This section searches 10 crystals of space group P-4m2 for a maximum zone-centre phonon frequency without LO shift of 228.3 cm⁻¹ within 20.0 cm⁻¹, calculating one candidate at a time with SevenNet-l3i5+D3(BJ) in SevenNet.

From earlier calculations, the mean nearest-neighbour distance of the candidates is as follows.

```
candidate   mean nearest-neighbour distance (Å)
InBN2                                    1.7811
SiSnS4                                   2.2932
LuNbO4                                   2.0916
Zr3HfS8                                  2.5602
YTaO4                                    2.1367
AlInBi2                                  2.8073
Ti2NiPtGe2                               2.4547
SiPbS4                                   2.3491
LuTaO4                                   2.0898
Hf2NiPtGe2                               2.5455
```

Among crystals of space group P-4m2, a larger mean nearest-neighbour distance has mostly gone with a lower maximum zone-centre phonon frequency without LO shift in earlier results, and the choice is made accordingly.

The first candidate is SiSnS4, whose maximum zone-centre phonon frequency without LO shift comes out as 537.5 cm⁻¹. Since the value is too high, the search moves to a larger mean nearest-neighbour distance and takes AlInBi2 (2.8073 Å), which yields 225.5 cm⁻¹. This is the crystal that was looked for, and the search stops here.